Search for the biaxial strain in the (110) plane that sets the mean nearest-neighbour distance of BaSrMo2O6 (P4/mmm)

Using PBEsol in SIESTA, runs at several settings of the biaxial strain in the (110) plane are made until the mean nearest-neighbour distance of BaSrMo2O6 (P4/mmm) lies within 0.0010 Å of 2.1588 Å. The available settings are limited to -1, 0, +1 and +2 %.

We start at 0 %, which gives 2.1478 Å.

The value so far is too low. Since stretching a crystal usually moves its atoms apart, the next setting is +2 %, which gives 2.1592 Å.

This meets the target of 2.1588 Å within the tolerance, and no further runs are needed.

Interpolation between the runs places exactly 2.1588 Å at about +1.93 %.